Screening crystals of space group Pm-3m by minimum direct gap

Among 13 crystals of space group Pm-3m, I looked for one with a minimum direct gap of 2.89 eV to within 0.20 eV, running GLLB-SC in GPAW on one candidate after the other. The crystal structures were relaxed with PBEsol beforehand, and these calculations use those geometries. Every candidate has a known mean atomic mass, shown in the following table.

| candidate | mean atomic mass (u) |
|---|---|
| K3IO | 52.0 |
| Mg3ZnO4 | 25.3 |
| Mg3AsH3 | 21.6 |
| ScAl3N4 | 22.7 |
| Mg3H3N | 12.8 |
| K3BrO | 42.6 |
| K3AuO | 66.1 |
| Ca3BiP | 72.0 |
| Ca3BiN | 68.6 |
| Ca3PN | 33.0 |
| Na4Br3Cl | 45.9 |
| Mg3CdO4 | 31.2 |
| Ca3AsN | 41.8 |

The choice follows a trend seen in earlier results for crystals of space group Pm-3m: those with a higher mean atomic mass mostly have a smaller minimum direct gap.

Starting with Mg3ZnO4, the calculated minimum direct gap is 5.28 eV.

To bring the value down, the next candidate has a higher mean atomic mass: Na4Br3Cl (45.9 u). The result is 8.21 eV.

The value for Na4Br3Cl went away from the target despite its mean atomic mass, so that property alone does not settle it. The search goes on from here. To bring the value down, the next candidate has a higher mean atomic mass: Ca3BiP (72.0 u). The result is 1.15 eV.

A straight line through the last two results puts the target at a mean atomic mass of about 65.6 u. Of the remaining candidates, K3AuO comes closest with 66.1 u, and it gives 3.01 eV.

The value is acceptably close to 2.89 eV, which makes this crystal the answer.